Looking among crystals of space group P6/mmm that contain oxygen for a given density

I look among 8 crystals of space group P6/mmm that contain oxygen for one with a density of 4.6 g/cm³, to within 0.1 g/cm³. Each candidate is calculated in turn with PBEsol in SIESTA 5.4.2. Known mean atomic mass of each candidate:

| candidate | mean atomic mass (u) |
|---|---|
| NaMo3O9 | 34.99 |
| WMoO6 | 46.97 |
| NaSb3O9 | 40.94 |
| WO3 | 57.96 |
| WSeO6 | 44.85 |
| ReMoO6 | 47.27 |
| NaW3O9 | 55.27 |
| ReSeO6 | 45.15 |

I go by a trend from earlier results for crystals of space group P6/mmm that contain oxygen: the ones with a higher mean atomic mass mostly also have a higher density.

Run 1 is WSeO6, giving 5.2 g/cm³. Too high, so next a crystal with a lower mean atomic mass: NaSb3O9, at 40.94 u. It gives 4.6 g/cm³. This is the crystal sought. Search finished after two runs.